## Locating the biaxial strain in the (0001) plane at which Al2O3 (R-3c) reaches a target maximum zone-centre phonon frequency without LO shift

Search over biaxial strain in the (0001) plane for Al2O3 (R-3c). Goal: maximum zone-centre phonon frequency without LO shift 723.1 cm⁻¹ ± 2.0 cm⁻¹. Each run uses PBEsol in VASP 6.6.1. Runs are available only at -0.8, 0, +0.8 and +1.6 %.

First run, at -0.8 %: 747.2 cm⁻¹. Run one sat at the edge of the available settings and came out too high. With one side left to search, 0 % is next. Result: 734.1 cm⁻¹. From a straight line through the two latest results, the target is expected near +0.67 %. At +0.8 %, the nearest setting available, the result is 721.9 cm⁻¹. The result lies within tolerance. Total: three runs.

The following table lists each of the runs above in the order in which they were carried out.

| strain (%) | max. phonon at Γ, no LO shift (cm⁻¹) |
|---|---|
| -0.8 | 747.2 |
| 0 | 734.1 |
| 0.8 | 721.9 |